### Tuning of the volume per atom of SrRu2O6 (P-31m) by biaxial strain in the (11-20) plane

The biaxial strain in the (11-20) plane at which the volume per atom of SrRu2O6 (P-31m) reaches 13.337 Å³ within 0.020 Å³ is sought. It is determined by PET-OMAD-S+D3(BJ) calculations with UPET. Calculations can be carried out only at -0.75, 0, +0.75 and +1.5 %.

A first run is made at 0 %, giving 13.130 Å³. It is known that stretching a crystal usually gives it more volume. With the current value too low, +0.75 % was therefore chosen next, and 13.231 Å³ was obtained. From a straight line through the last two results, the target is expected at about +1.54 %. The run at +1.5 %, the nearest possible, gives 13.335 Å³. This is within the tolerance, and the search ends.